Which of 12 crystals of space group P3m1 has a minimum optical phonon frequency of 160 cm⁻¹, to within 5 cm⁻¹? The minimum optical phonon frequency is calculated with PBEsol in VASP 6.6.1, one candidate at a time.

From earlier calculations, the mean nearest-neighbour distance of each candidate is already known, as listed below.

```
candidate  mean nearest-neighbour distance (Å)
Al2BSb3                                 2.4744
AlWCO                                   1.9128
Si5Pb                                   2.3929
TiMoGe                                  2.6008
CoNiPd                                  2.4687
Zn2BeS3                                 2.2052
Zn2TeS                                  2.4017
AlIn2Bi3                                2.8260
TaWCN                                   2.1881
Si5Ge3                                  2.3787
TiMoCN                                  2.1424
CuAgRhIr                                2.6448
```

Previous results for crystals of space group P3m1 suggest that a larger mean nearest-neighbour distance generally accompanies a lower minimum optical phonon frequency. The choice of candidate is guided by this.

We begin with TiMoCN, and its minimum optical phonon frequency is found to be 193 cm⁻¹.

The result is above the target. The next candidate should have a larger mean nearest-neighbour distance, and Si5Ge3, at 2.3787 Å, gives 62 cm⁻¹.

Drawing a straight line through the two most recent results, we expect the target near a mean nearest-neighbour distance of 2.2019 Å. The closest remaining candidate is Zn2BeS3, at 2.2052 Å, which yields 66 cm⁻¹.

The target has not been reached, and so the next choice is TaWCN, with a smaller mean nearest-neighbour distance (2.1881 Å). This gives 163 cm⁻¹.

TaWCN meets the target with 163 cm⁻¹, after four runs.